We seek, among 10 crystals of space group P1, one with a transverse speed of sound of 4.15 km/s (tolerance 0.10 km/s). Candidates are calculated one by one with PET-OMat-S in UPET 0.3.1. For reference, earlier calculations provide the volume per atom of every candidate:

```json
[
  {"candidate": "Ag4SiGeS6", "volume per atom (Å³)": 22.284},
  {"candidate": "ZrHfNbNiSi4", "volume per atom (Å³)": 15.743},
  {"candidate": "In4TeSeS4", "volume per atom (Å³)": 25.289},
  {"candidate": "Mg4SiGe3N8", "volume per atom (Å³)": 11.764},
  {"candidate": "Zn4SiGe2SnN8", "volume per atom (Å³)": 11.950},
  {"candidate": "MgZnGeSnN4", "volume per atom (Å³)": 13.021},
  {"candidate": "PtPb3P2", "volume per atom (Å³)": 26.479},
  {"candidate": "Nb2PtIrW2Mo2", "volume per atom (Å³)": 16.308},
  {"candidate": "K2Li8NbVO10", "volume per atom (Å³)": 11.070},
  {"candidate": "Mg4Si3GeN8", "volume per atom (Å³)": 11.148}
]
```

Among crystals of space group P1, a larger volume per atom has mostly gone with a lower transverse speed of sound in earlier results, and we use this to choose. Candidate 1 is Mg4Si3GeN8, with a transverse speed of sound of 5.45 km/s. The value is too high. Moving to a larger volume per atom, Nb2PtIrW2Mo2 (16.308 Å³) gives 2.57 km/s. Linearly, the target corresponds to a volume per atom of about 13.477 Å³. Among the remaining crystals, MgZnGeSnN4, with 13.021 Å³, is nearest. It gives 3.71 km/s. A linear estimate from the last two results gives a volume per atom of roughly 11.752 Å³. The closest remaining candidate is Mg4SiGe3N8, at 11.764 Å³, which gives 4.74 km/s. A straight line through the last two results puts the target at a volume per atom of about 12.484 Å³. Of those left, Zn4SiGe2SnN8 is nearest (11.950 Å³) and gives 3.94 km/s. Result: no crystal found. On the evidence so far and the rule behind the search, the volume per atom of the crystal sought is expected to lie between 11.764 Å³ and 11.950 Å³. The remaining candidates all fall outside this range. For reference, the closest value was 3.94 km/s, obtained for Zn4SiGe2SnN8.